Selection of crystals of space group Pm-3m by bulk modulus

The question considered here is which of 10 crystals of space group Pm-3m has a bulk modulus of 100.37 GPa, within 6.00 GPa. The bulk modulus is calculated for one candidate at a time with PBE in the unnamed plane-wave code.

For each of the candidates, the mean nearest-neighbour distance is already known from previous calculations and is shown below.

```
candidate    mean nearest-neighbour distance (Å)
LuSc3S4                                   2.6338
Ba3EuO4                                   2.7349
Ti3InN4                                   2.1909
Al8Fe4Co3Ni                               2.4667
Sc3InC                                    2.4651
MnSn3Te4                                  3.1405
Ni3HgC                                    2.1005
Hf3InN4                                   2.3047
Sc3HfN4                                   2.2562
Zr3InN4                                   2.3223
```

Earlier results for crystals of space group Pm-3m show that those with a larger mean nearest-neighbour distance mostly have a lower bulk modulus. This guides the choice of candidates. The first calculation concerns Sc3HfN4, and the result is 219.20 GPa. A larger mean nearest-neighbour distance is called for, as the last value was too high. For Ba3EuO4, with a mean nearest-neighbour distance of 2.7349 Å, the calculation gives 72.71 GPa. A straight line through the last two results places the target at a mean nearest-neighbour distance of about 2.6445 Å. Of the remaining candidates, LuSc3S4 comes nearest (2.6338 Å), and it gives 99.60 GPa. Its value lies within the tolerance, and this crystal is accordingly the one that was sought. The search required three runs.